Among 14 crystals that contain oxygen, one with a minimum direct gap of 2.238 eV, within 0.100 eV, is sought. Each candidate gets a separate PBEsol calculation in SIESTA 5.4.2.

From earlier calculations, the candidates have the following formation energies:

```
candidate,structure,formation energy (eV/atom)
GeSn3O8,P2/m,-1.58
ZrTiPb2O6,Pmm2,-2.62
SnSiO4,P-3m1,-1.66
Ba2TaAlO6,P4/mmm,-3.18
YNbO4,Cmmm,-3.24
RbSrLaWO6,F-43m,-2.78
ScGaO3,R-3,-2.89
MgO,wurtzite,-2.70
WSiSn2O8,R3m,-1.70
La2MgHfO6,R-3,-3.51
Lu2TaNbO8,P2,-3.32
ScBiO3,R32,-2.49
Al2SnO5,Cmcm,-2.56
Zr3HfO8,Cm,-3.61
```

Among crystals that contain oxygen, earlier results link a higher formation energy to a smaller minimum direct gap in most cases. The search uses this.

1. The first run, on Al2SnO5, yields 3.023 eV.
2. Above the target. Next is ScBiO3, whose formation energy is higher at -2.49 eV/atom, giving 2.236 eV.

That matches the target of 2.238 eV, so this is the crystal sought. The search ends after two runs.